At which biaxial strain in the (001) plane does the minimum direct gap of LaLuAl2O6 (I-42m) reach 4.52 eV, within 0.02 eV? Calculations with r2SCAN in VASP answer this. Before these calculations, all structures were relaxed with a different method, PBEsol. Runs can only be done at -2, -1, 0, +1 and +2 %. Nothing in between is available.

The first run, at 0 %, gives 4.43 eV. With the value too low and no trend from one run, the next calculation at −1 % gives 4.33 eV. The linear estimate from the last two runs puts the target near +0.9 %. We run at +1 %, the closest setting, and obtain 4.52 eV. The target of 4.52 eV is met within the tolerance, and the search finishes after three runs.

All runs from this section appear below in the order of calculation.

| strain (%) | minimum direct gap (eV) |
|---|---|
| 0 | 4.43 |
| −1 | 4.33 |
| 1 | 4.52 |